Search among crystals that contain manganese for a given mean nearest-neighbour distance

Target: a mean nearest-neighbour distance of 3.0927 Å, within 0.0300 Å. Candidates: 12 crystals that contain manganese. Method: PET-OMat-S in UPET, one candidate at a time.

For all candidates, the mean atomic mass is known in advance:

| candidate | structure | mean atomic mass (u) |
|---|---|---|
| Mn3Fe4 | R-3m | 55.46 |
| Mn2SiGe | P2_1 | 52.65 |
| MnO2 | P4_2nm | 28.98 |
| Mn3GaFe3Bi | P-6m2 | 76.38 |
| Li2MgMn3O8 | R-3m | 23.64 |
| Mn2CoAuSb2 | R3m | 101.55 |
| Mn3Ge | Cu3Au type | 59.36 |
| CaMnPb2 | I4/mmm | 127.35 |
| MnRh2Si | I4/mmm | 72.21 |
| MnFe2CoPd2 | P2/m | 73.07 |
| MnCu3 | Cmmm | 61.39 |
| MnFeNi2Ge2 | P-6m2 | 62.24 |

Earlier results for crystals that contain manganese show that those with a higher mean atomic mass mostly have a larger mean nearest-neighbour distance. This guides the choice.

We start with MnCu3. It gives 2.5786 Å. Too low. We pick a candidate with a higher mean atomic mass, CaMnPb2 (127.35 u). The result is 3.0864 Å. This is the one that was looked for. The search stops after two runs.